Which pressure gives Zr2Hf3Ti2Si5 (C2) a lattice parameter a of 9.371 Å within 0.006 Å? Runs with PBEsol in VASP answer this. Runs are possible only at 0, 1.5, 3, 4.5 and 6 GPa.

First run at 0 GPa gives 9.487 Å. 3 GPa comes next, because the value is too high and pressure usually shortens the lattice parameters. It yields 9.427 Å. The last two runs, joined by a straight line, put the target near 5.8 GPa. At 6 GPa, the closest setting available: 9.372 Å. That matches 9.371 Å within tolerance, and the search stops here, after three runs.